Search over thickness of a film with (11-20) faces for a target surface energy in CoCu (WC type)

The aim is to determine the thickness of a film with (11-20) faces for which CoCu (WC type) attains a surface energy of 1.818 J/m², within a tolerance of 0.002 J/m². The calculations are carried out in MACE with MACE-MPA-0. Calculations are available only at the following settings: 3.7, 4.9, 6.1 and 7.4 Å.

The first run, at 4.9 Å, gives 1.829 J/m². This is above the target. Since a single run does not show which direction to take, a second run is made at 3.7 Å. It gives 1.922 J/m². As the last step increased the distance from the target, the direction is reversed and a run at 7.4 Å follows. It yields 1.814 J/m². Since the target falls between the values obtained at 4.9 Å and 7.4 Å, an intermediate setting, 6.1 Å, is tried next. The result is 1.819 J/m². At 6.1 Å the result, 1.819 J/m², lies within the tolerance of the target, and the search ends after four runs.